### Finding the strain along [001] under uniaxial stress at which FeMo2 (Fmmm) reaches a set volume per atom

The task is to find the strain along [001] under uniaxial stress at which FeMo2 (Fmmm) has a volume per atom of 14.557 Å³, to within 0.010 Å³. I use PBE in VASP for the runs. Only the following settings can be used for a run: 0, +1, +2 and +3 %.

My first run is at 0 % and gives 14.423 Å³. At this point the result was too low. It is known that stretching a crystal usually gives it more volume, so the next run used +2 % and gave 14.552 Å³. This result is close enough to the target of 14.557 Å³, and I end the search after two runs.